We have 12 crystals that contain chromium, and we want the one whose density comes to 5.772 g/cm³, give or take 0.200 g/cm³. Each candidate gets its own PBE calculation in GPAW.

Here is the mean atomic mass of each candidate, known before the search starts.

| candidate | structure | mean atomic mass (u) |
|---|---|---|
| Cr3PtN | Pm-3m | 73.0 |
| ZnCrGaFe | P4mm | 60.7 |
| ScCr2CuS4 | P4/mmm | 42.6 |
| LiCrSeS | R3m | 42.5 |
| HfNbCrN3 | I4mm | 60.9 |
| CrMoB8 | C2/m | 23.4 |
| NaCrP2S7 | C2 | 32.9 |
| TiCr2Ge6 | C222 | 65.3 |
| Cr3Fe3Sn2 | P-6m2 | 70.1 |
| CrP | NiAs type | 41.5 |
| CrMo2 | I4/mmm | 81.3 |
| BaCrO2 | P4/mmm | 55.3 |

To choose the next candidate, we lean on earlier results for crystals that contain chromium, which show that those with a higher mean atomic mass mostly have a higher density. Our first choice is CrMo2, and we get 9.351 g/cm³. The result exceeds the target, so a lower mean atomic mass is needed. BaCrO2 has 55.3 u and gives 5.875 g/cm³. This is the one, so we stop the search here.